## Finding the share of Sb replaced by Bi at which Sb2Te3 (R-3m) reaches a chosen maximum zone-centre vibration frequency

This part asks at which share of Sb replaced by Bi the maximum zone-centre vibration frequency of Sb2Te3 (R-3m) comes to 174.46 cm⁻¹, with a tolerance of 0.90 cm⁻¹. To answer this, calculations were run with MACE-MPA-0+D3(BJ) in MACE 0.3.16. Only a fixed set of settings is available for the runs, namely 0, 25, 50, 75 and 100 %.

The first run, at 100 %, gives 155.99 cm⁻¹. Since the first result was too low and it came from the setting at the very end of the range, the search had to move in the only direction left. This led to 75 %, which gave 163.59 cm⁻¹.

The last two results suggest, using a straight line, that the target lies at about 39 %. The run at 50 %, the nearest available setting, gives 167.58 cm⁻¹. A straight line through the last two runs reaches the target at about 7 %. The nearest setting available is 0 %, which gives 173.90 cm⁻¹. With this value inside the tolerance, the search is finished.